Exercise: at which thickness of a film with (10-10) faces does the density of states near the Fermi level of Hf (hcp) reach 0.99 states/eV per atom, within 0.03 states/eV per atom? Calculations with r2SCAN in VASP 6.6.1 answer this. The search is restricted to 5.5, 10.9, 16.4 and 21.9 Å, since no other settings can be run.

At 10.9 Å, the first run gives 1.28 states/eV per atom. This is too high, and one run cannot show which way to go, so a second run is made at 5.5 Å. It gives 1.51 states/eV per atom. The last step went the wrong way, so the next run is at 21.9 Å, on the other side. It gives 0.94 states/eV per atom. Between 10.9 Å and 21.9 Å the result crosses the target, so the next setting is 16.4 Å. It gives 1.01 states/eV per atom. Close enough to 0.99 states/eV per atom, within the tolerance. Done.